Among 9 crystals that contain hafnium, the one with an effective hole mass of 0.407 mₑ, within 0.070 mₑ, is sought. The effective hole mass is calculated for one candidate at a time, with r2SCAN in VASP.

Earlier work provides band gap for each candidate, as listed in the following table.

| candidate | structure | band gap (eV) |
|---|---|---|
| HfGeTe4 | Cmc2_1 | 0.61 |
| Hf2SnO6 | P-3m1 | 3.26 |
| ZrHfTi6O16 | Pmmm | 2.36 |
| Ca4HfN4 | P-1 | 1.61 |
| HfGe5N8 | I-4 | 1.88 |
| ZrHfSi2O8 | Cm | 4.98 |
| Y4Hf3SnO14 | R-3m | 4.21 |
| HfSnO4 | Cmmm | 3.03 |
| YHfNO2 | Pmma | 1.30 |

For crystals that contain hafnium, earlier results indicate that band gap and effective hole mass mostly rise together. The candidates are chosen with this in mind. First, Ca4HfN4 is calculated. The result is 2.077 mₑ. This is too high. So a crystal with a smaller band gap is taken next: HfGeTe4, with 0.61 eV. It gives 0.376 mₑ. This crystal is accordingly the one looked for, and no further crystals are examined.